**Locating a crystal with a given effective hole mass among crystals that contain tellurium**

Using r2SCAN in VASP, we calculate the effective hole mass of 9 crystals that contain tellurium one at a time until one comes to 0.13 mₑ, within 0.01 mₑ. For reference, the table below lists the minimum direct gap of every candidate, taken from earlier calculations.

```
candidate    structure  minimum direct gap (eV)
Cd4Te3Se            Cm                    0.922
MgZn2BeTe4        P3m1                    2.222
Zn3Cd3Te4S2         Pm                    0.640
Pb4TeSeS2        I-4m2                    0.430
MgBe3Te4         P-43m                    2.522
Zn6Te5S           P31m                    1.595
Pb5Te4S         I4/mmm                    0.667
K4PbTe3         I4/mcm                    1.383
Mg3CdTeS3         P3m1                    1.479
```

Earlier results for crystals that contain tellurium show that those with a larger minimum direct gap mostly have a larger effective hole mass. This guides the choice of the next candidate.

For the first candidate, MgBe3Te4, the calculation gives 0.35 mₑ. The value exceeds the target, so we turn to a crystal with a smaller minimum direct gap. For K4PbTe3, at 1.383 eV, the result is 0.24 mₑ. That is too high, so next we take a crystal with a smaller minimum direct gap: Pb5Te4S, whose minimum direct gap is 0.667 eV. It gives 0.13 mₑ. That matches 0.13 mₑ within the tolerance, so this crystal is the one sought, found after three runs.